## Searching crystals that contain cobalt for a wanted net spin moment per atom

Using PBEsol in VASP 6.6.1, we calculate the net spin moment per atom of 11 crystals that contain cobalt one at a time until one comes to 1.74 μB, within 0.06 μB.

The following table summarises what earlier calculations tell us about the density of states near the Fermi level of each candidate.

```
candidate           DOS within 0.2 eV of the Fermi level (states/eV per atom)
Co3PbN (Pm-3m)                                                          0.956
CdCoO2 (P3m1)                                                           0.755
Co2NiCu (R3m)                                                           0.874
Fe3CoPt2 (P3m1)                                                         1.150
Co7Ir3 (P3m1)                                                           1.042
Co2Ni5Pt (Cmmm)                                                         1.452
FeCoNi5Pd (P4/mmm)                                                      1.327
NbCo3Cu3Ru (P-4m2)                                                      0.970
FeCo3 (P2/m)                                                            1.032
MnCoGe2 (C2/m)                                                          0.661
Al2CoNi (P4mm)                                                          0.695
```

Within crystals that contain cobalt, earlier results show the densities of states near the Fermi level and net spin moments per atom mostly rising together, with a higher density of states near the Fermi level usually meaning a larger net spin moment per atom. This is what guides our choice.

The first candidate is CdCoO2, and its net spin moment per atom comes out as 0.76 μB.

Too low, so we move to a higher density of states near the Fermi level and try Fe3CoPt2 (1.150 states/eV per atom). Its result is 1.73 μB.

With this result inside the tolerance, the search has found its crystal after two runs.